## Crystals that contain hafnium: looking for a chosen density

Here the task is to find, among 10 crystals that contain hafnium, a crystal whose density is 12.434 g/cm³, with a tolerance of 0.300 g/cm³. Each candidate is calculated separately with PBEsol, running GPAW.

Each candidate comes with a known mean atomic mass, given in this table.

```
candidate,structure,mean atomic mass (u)
HfSi5N8,Pm,30.8
HfVSi2Ge2,F222,71.8
Hf2TiMoC4,C2/m,68.6
HfSi5Ge6,P-4m2,62.9
HfTaSiGe,P2_1/m,115.0
KLaHfPbO6,F-43m,66.0
HfWN2,P4/mmm,97.6
Hf2In2O7,C2/m,63.5
Zr3Hf3C2N2,R3,86.1
HfTiMoN3,P3m1,60.7
```

Within crystals that contain hafnium, earlier results point to a trend: the mean atomic mass and the density mostly increase together. I choose the next candidate with this in mind.

Starting with HfVSi2Ge2, I get 7.911 g/cm³. The result is too low. The next candidate should have a higher mean atomic mass, so I take HfWN2, with 97.6 u, and obtain 15.178 g/cm³. From a linear estimate based on the last two results, the target should lie near a mean atomic mass of 87.9 u. The closest remaining candidate is Zr3Hf3C2N2 (86.1 u). It gives 10.006 g/cm³. This is where the search ends without a match. The rule and the results both point to a mean atomic mass between 86.1 u and 97.6 u, and no untried candidate has one there. The nearest result belongs to Zr3Hf3C2N2, at 10.006 g/cm³.